**Searching over the thickness of a film with (001) faces for a wanted work function of RuGe (P2_13)**

The task is to find the thickness of a film with (001) faces at which RuGe (P2_13) has a work function of 4.561 eV. A deviation of 0.004 eV is allowed. Each run uses PBE in Quantum ESPRESSO 7.5. The calculations can be done only at 4.9, 7.3, 9.8 and 12.2 Å.

We begin with 9.8 Å. This gives 4.569 eV. Too high so far. A single run cannot show the direction. We therefore try 12.2 Å, which gives 4.559 eV. This result matches 4.561 eV within the tolerance. So the search is complete.